### Search over share of Pt replaced by Au for a chosen density of Pt (fcc)

Using EAM in LAMMPS 22 Jul 2025, I searched for the share of Pt replaced by Au at which Pt (fcc) has a density of 18.27 g/cm³, to within 0.10 g/cm³. The available runs cover 0, 37.5, 50, 75 and 100 % and nothing in between.

The first run, at 75 %, gives 18.92 g/cm³. The result lies above the target. I do not yet know which way to go, so I try 37.5 %, which gives 19.54 g/cm³. Since the last step took the value away from the target, I go to 100 % instead. It gives 18.27 g/cm³. This lies close enough to the target of 18.27 g/cm³, and I stopped after three runs.